Goal: the biaxial strain in the (0001) plane at which the volume per atom of Ta2W3C2N3 (P3m1) reaches 10.386 Å³, within 0.010 Å³. Calculations with PBEsol in Quantum ESPRESSO answer this. Runs are possible only at -0.5, 0, +0.5 and +1 %.

At +1 %, the first run gives 10.554 Å³. So far the result is too high, and stretching a crystal usually gives it more volume. The search therefore moves to 0 %, giving 10.388 Å³. This is close enough to the target, and the search ends after two runs.